**Finding the share of In replaced by Ga that gives In2AsP (Pmn2_1) the right shear modulus**

At what share of In replaced by Ga does In2AsP (Pmn2_1) arrive at a shear modulus of 30.5 GPa, give or take 0.7 GPa? The search below answers this with PET-OMAD-S calculations in UPET 0.3.1. Because runs can only be performed at 0, 25, 50, 75 and 100 %, the question comes down to choosing among these settings.

The first run, at 0 %, gives 27.1 GPa. The search began at the edge of the range, where the result turned out too low. That narrowed the options to settings on one side only, and the following run, with 25 %, gives 29.1 GPa.

A straight line through the last two runs reaches the target at about 42 %. The nearest available setting is 50 %, which gives 32.6 GPa. The search closes without a match. The target of 30.5 GPa lies between the results for 25 % and 50 %, two adjacent settings, but both miss by more than the tolerance allows. Of the pair, 25 % comes nearest with 29.1 GPa. Interpolating linearly between them puts the target at about 35 %.